Among crystals that contain zirconium, a crystal with the right transverse speed of sound

The task is to pick out, among 8 crystals that contain zirconium, one with a transverse speed of sound of 2.0 km/s, within 0.1 km/s. Each candidate is calculated in turn with PET-OMAD-S in UPET. The table below gathers the mean nearest-neighbour distance of each candidate, taken from earlier calculations.

```json
[
  {"candidate": "ZrFe2Si2 (I4/mmm)", "mean nearest-neighbour distance (Å)": 2.361},
  {"candidate": "ZrPdSi (half-Heusler)", "mean nearest-neighbour distance (Å)": 2.611},
  {"candidate": "Zr4HfCN4 (Imm2)", "mean nearest-neighbour distance (Å)": 2.260},
  {"candidate": "ZrHfIn2 (P2_1/m)", "mean nearest-neighbour distance (Å)": 2.842},
  {"candidate": "ZrHfTi2Si4Ge4 (C2)", "mean nearest-neighbour distance (Å)": 2.629},
  {"candidate": "ZrHfAu4 (C2/m)", "mean nearest-neighbour distance (Å)": 2.870},
  {"candidate": "Zr2Nb4C3 (P-3m1)", "mean nearest-neighbour distance (Å)": 2.205},
  {"candidate": "ZrTaSi2 (Pmmm)", "mean nearest-neighbour distance (Å)": 2.647}
]
```

The choice is guided by a trend seen in earlier results for crystals that contain zirconium: those with a larger mean nearest-neighbour distance mostly have a lower transverse speed of sound. The first candidate is ZrHfAu4, and its transverse speed of sound comes out at 1.5 km/s. The value lies below the target. A smaller mean nearest-neighbour distance is needed, and ZrTaSi2, with 2.647 Å, gives 2.6 km/s. Following a straight line through the last two points leads to a mean nearest-neighbour distance of about 2.769 Å. The best match left is ZrHfIn2, with 2.842 Å, and the calculation returns 2.2 km/s. After three runs, the search ends without a match. Judging by the results gathered so far and the rule that steered the search, the crystal we are looking for should have its mean nearest-neighbour distance somewhere between 2.842 Å and 2.870 Å, yet none of the candidates still untried falls in that window. The nearest result came from ZrHfIn2, at 2.2 km/s.